At which pressure does the maximum zone-centre phonon frequency without LO shift of MoB2 (P6/mmm) reach 868.81 cm⁻¹, within 4.00 cm⁻¹? Calculations with PBEsol in GPAW answer this. Only the values 0, 5, 10, 15 and 20 GPa can be sampled in the calculations.

We start at 15 GPa. The result is 903.82 cm⁻¹. The value is too high. With one run, the direction is not yet known. A second run at 5 GPa gives 867.49 cm⁻¹. This value is close enough to the target. The search is complete after two runs.